Among 12 strontium vacancies, I searched for the one whose defect formation energy is 2.369 eV, with a tolerance of 0.300 eV. I calculated the defect formation energy for each candidate in turn using PBEsol in the unnamed code. The table below lists the outward shift of the neighbours of each candidate, taken from earlier calculations.

| candidate | crystal structure | defect | mean outward shift of neighbours (Å) |
|---|---|---|---|
| SrAlGe | P-6m2 | Sr vacancy, cell of 23 atoms | -0.20 |
| Sr2As | I4/mmm | Sr vacancy (9-fold site), cell of 29 atoms | 0.12 |
| SrAg2 | Imma | Sr vacancy, cell of 23 atoms | -0.03 |
| Sr2LaRuO6 | R-3 | Sr vacancy, cell of 29 atoms | 0.19 |
| Sr2MgB2S6 | C2/m | Sr vacancy, cell of 32 atoms | 0.14 |
| SrCu2O3 | Cmmm | Sr vacancy, cell of 35 atoms | 0.14 |
| SrFe2As2 | I4/mmm | Sr vacancy, cell of 24 atoms | 0.00 |
| SrCaF4 | P4/mmm | Sr vacancy, cell of 47 atoms | 0.12 |
| Sr2HfTiO6 | I4/m | Sr vacancy, cell of 39 atoms | 0.11 |
| Sr2TiO4 | Immm | Sr vacancy, −0.75% biaxial strain in the (100) plane, cell of 34 atoms | 0.13 |
| Sr4AlMoO8 | Cmmm | Sr vacancy (site 1 of 2), cell of 27 atoms | 0.09 |
| Sr2ZrRuO6 | I4/m | Sr vacancy, cell of 29 atoms | 0.05 |

Since earlier results for strontium vacancies show that a larger outward shift of the neighbours mostly means a higher defect formation energy, I used the outward shift of the neighbours to decide where to look next.

The search started with the Sr vacancy in Sr2LaRuO6, whose defect formation energy turned out to be 6.499 eV. To bring the result down, I went to the Sr vacancy in Sr2ZrRuO6, which has a smaller outward shift of the neighbours (0.05 Å). Its result was 5.874 eV. The value was too high. I therefore picked the Sr vacancy in SrAg2, with a smaller outward shift of the neighbours of -0.03 Å, and got 2.533 eV. I took this crystal as the answer, having made three runs.